**A search among crystals that contain phosphorus for a given estimated Vickers hardness: progress report**

Among 9 crystals that contain phosphorus, we want one with an estimated Vickers hardness of 7.84 GPa, accepting a deviation of up to 0.10 GPa. The candidates are run one by one with r2SCAN in the unnamed code. Previous calculations supply the mean nearest-neighbour distance of each candidate. They are summarised in the following table.

| candidate | mean nearest-neighbour distance (Å) |
|---|---|
| In6SbAsP4 (C222) | 2.597 |
| B4PN3 (P-43m) | 1.665 |
| Al2Ga2AsP3 (Fmm2) | 2.377 |
| AlGaIn2P4 (Pm) | 2.412 |
| Ga3AsP2 (Imm2) | 2.373 |
| In5AsP4 (I-4) | 2.566 |
| Ga3As2P (P3m1) | 2.405 |
| GaIn3P4 (Pm) | 2.461 |
| Al3GaP4 (Pm) | 2.367 |

Among crystals that contain phosphorus, a larger mean nearest-neighbour distance has mostly gone together with a lower estimated Vickers hardness in earlier results. That trend helps decide which candidate to try next.

1. For the first candidate, Ga3AsP2, the result is 8.21 GPa.
2. That is too high, so the next candidate should have a larger mean nearest-neighbour distance. We chose Al2Ga2AsP3, whose mean nearest-neighbour distance is 2.377 Å, and it gives 7.89 GPa.

This is within the tolerance, so this crystal is the one sought.